Which share of P replaced by As brings the density of Al3In2P5 (Imm2) to 4.0 g/cm³, within 0.1 g/cm³? Calculations with GFN1-xTB, carried out in tblite, settle this. Runs are possible at 0, 40, 60 and 80 % and at no other setting.

The search starts at 0 %, where the value is 3.3 g/cm³.

The opening run sat at one end of the range of settings. Its value is too low. This leaves only the settings on one side. The search continues with 40 %, which yields 4.0 g/cm³. This meets the target of 4.0 g/cm³ within the tolerance. The search stops after two runs.